Calculations with HSE06 (VASP) were used to establish which biaxial strain in the (11-20) plane brings the volume per atom of BaO (NiAs type) to 19.986 Å³, with a tolerance of 0.030 Å³. Only the settings -2.4, -1.6, -0.8 and 0 % were accessible in the calculations.

A value of 20.404 Å³ is obtained in the first run, at 0 %.

Because stretching a crystal usually gives it more volume, a result that is too high points to -1.6 % as the next setting. That run gives 20.051 Å³.

Still short of the target, the search continues further on at -2.4 %, where the result is 19.879 Å³.

For the neighbouring settings -2.4 % and -1.6 %, the results lie on either side of 19.986 Å³, yet neither is close enough. The search therefore ends without a match. The nearest result, 20.051 Å³, belongs to -1.6 %, and a linear estimate puts the target at about -1.90 %.

In the table that follows, each run mentioned above appears in the order in which it was performed.

| strain (%) | volume per atom (Å³) |
|---|---|
| 0 | 20.404 |
| -1.6 | 20.051 |
| -2.4 | 19.879 |